Tuning the lattice parameter a of V2O3 (R-3m) by pressure

For V2O3 (R-3m), the pressure is adjusted until the calculated lattice parameter a lies within 0.001 Å of 6.026 Å. All runs use PET-OMAD-S in UPET. The set of permitted settings is restricted to 0, 2, 4 and 8 GPa.

The search begins at 0 GPa, where the value obtained is 6.009 Å. With 4 GPa, the next run gives 6.020 Å. This setting was chosen because the first run, made at the outermost available setting, gave a value below the target, which leaves settings on one side only.

The linear estimate based on the last two runs is 6.2 GPa. At 8 GPa, the nearest setting available, the result is 6.026 Å. With this result the target of 6.026 Å is reached within the tolerance, and the search stops.

The table gives every run in order of execution.

```
pressure (GPa),a (Å)
0,6.009
4,6.020
8,6.026
```